Finding the biaxial strain in the (110) plane at which ZrSiO4 (I4_1/amd) reaches a set electronic permittivity

I want the biaxial strain in the (110) plane that brings the electronic permittivity of ZrSiO4 (I4_1/amd) to 3.931, within 0.005, and I find it through r2SCAN+D3(BJ) calculations in the unnamed code. The available settings are 0, +1.5, +3 and +4.5 %. I cannot run the calculation at any other value.

The run at 0 % comes first and gives 3.873. Because the first run, at the end of the range, gave a value that was too low, I could only move in one direction. I chose +1.5 % and obtained 3.898. Drawing a straight line through the last two points, I expect the target at about +3.5 %. The run at +3 %, the nearest setting, gives 3.929. With that, the target is met and no further runs are needed.